# Finding a crystal with a given formation energy among crystals of space group C2

Which of 14 crystals of space group C2 has a formation energy of -0.5918 eV/atom, within 0.1000 eV/atom? We calculate the formation energy for one candidate at a time, with r2SCAN in VASP 6.6.1.

The table below shows the mean nearest-neighbour distance for each candidate, taken from earlier calculations.

```json
[
  {"candidate": "Sc3Al2InN6", "mean nearest-neighbour distance (Å)": 2.1262},
  {"candidate": "Mg2SiSnN4", "mean nearest-neighbour distance (Å)": 1.8912},
  {"candidate": "ZnCd6Hg3Te8Se2", "mean nearest-neighbour distance (Å)": 2.7446},
  {"candidate": "AlGaIn2BSb5", "mean nearest-neighbour distance (Å)": 2.5362},
  {"candidate": "Mg10TlPb", "mean nearest-neighbour distance (Å)": 3.1605},
  {"candidate": "Zn4SiPb3As8", "mean nearest-neighbour distance (Å)": 2.4599},
  {"candidate": "MgZnFe2F10", "mean nearest-neighbour distance (Å)": 1.9159},
  {"candidate": "CdGe2SnO7", "mean nearest-neighbour distance (Å)": 1.8169},
  {"candidate": "Lu3Y3Ta2O14", "mean nearest-neighbour distance (Å)": 2.0846},
  {"candidate": "MgZnCd2Hg2Te6", "mean nearest-neighbour distance (Å)": 2.7607},
  {"candidate": "Zn2Pb2As3P", "mean nearest-neighbour distance (Å)": 2.4741},
  {"candidate": "Mg2Ag4GeSnSe8", "mean nearest-neighbour distance (Å)": 2.5225},
  {"candidate": "Hf2Si3Ge", "mean nearest-neighbour distance (Å)": 2.6444},
  {"candidate": "Si8GeSn3", "mean nearest-neighbour distance (Å)": 2.4429}
]
```

Among crystals of space group C2, a larger mean nearest-neighbour distance mostly goes with a higher formation energy, as earlier results show. This guides our next pick.

Lu3Y3Ta2O14 goes first. It gives -3.7332 eV/atom. The result lies below the target. The next candidate needs a larger mean nearest-neighbour distance. We take Mg10TlPb (3.1605 Å) and get -0.0222 eV/atom. We need a lower value, so we move to a smaller mean nearest-neighbour distance. MgZnCd2Hg2Te6 has 2.7607 Å and gives -0.5133 eV/atom. This crystal meets the target. No further calculation is needed.